Selection from crystals of space group R3m that contain fluorine by band gap

This search looked among 10 crystals of space group R3m that contain fluorine for one with a band gap of 1.03 eV, within 0.20 eV, calculating one candidate after another with PBE in VASP 6.6.1.

The candidates, with their mean nearest-neighbour distance from earlier calculations, were as follows.

```
candidate  mean nearest-neighbour distance (Å)
Hg2NF                                   2.2704
BaZrO2F2                                2.2333
Mg2AsF                                  2.2599
HfPbO2F2                                2.1802
CdHgAsF                                 2.4181
LuAuPF                                  2.3972
BaHfO2F2                                2.2129
Hg2PF                                   2.5017
SrHfO2F2                                2.1885
Hg2AsF                                  2.5467
```

Among crystals of space group R3m that contain fluorine, earlier results had shown that the band gap was mostly smaller where the mean nearest-neighbour distance was larger. The candidates were picked with this in mind.

For CdHgAsF, the first candidate, the band gap came out as 0.00 eV. Being too low, the result pointed to a smaller mean nearest-neighbour distance. LuAuPF (2.3972 Å) was calculated next and gave 0.00 eV. Too low, so the search moved to a smaller mean nearest-neighbour distance, choosing Hg2NF at 2.2704 Å. It gave 0.00 eV. The result was too low. Next came SrHfO2F2, with a smaller mean nearest-neighbour distance of 2.1885 Å, which gave 4.63 eV. A straight line through the last two results put the target at a mean nearest-neighbour distance of about 2.2522 Å. Of the candidates left, Mg2AsF came nearest, at 2.2599 Å, and gave 1.01 eV. This was the crystal that was sought, and the search stopped after five runs.